## Determination of the biaxial strain in the (0001) plane that yields a prescribed volume per atom in KNbO3 (R3m)

The aim is a volume per atom of 13.579 Å³ for KNbO3 (R3m), with a tolerance of 0.030 Å³. The required biaxial strain in the (0001) plane is located by a series of PBE calculations in VASP. The settings considered here are restricted to -0.8, 0, +0.8 and +1.6 %.

The search is begun at 0 %, where 13.406 Å³ is found. It is known that stretching a crystal usually gives it more volume. With the current value too low, the calculation was therefore repeated at +1.6 %, which yielded 13.752 Å³. From a straight line through the two most recent results, the target is expected at about +0.80 %. The run is made at +0.8 %, the nearest available setting, and gives 13.575 Å³. This lies within the tolerance, and the search was concluded after three runs.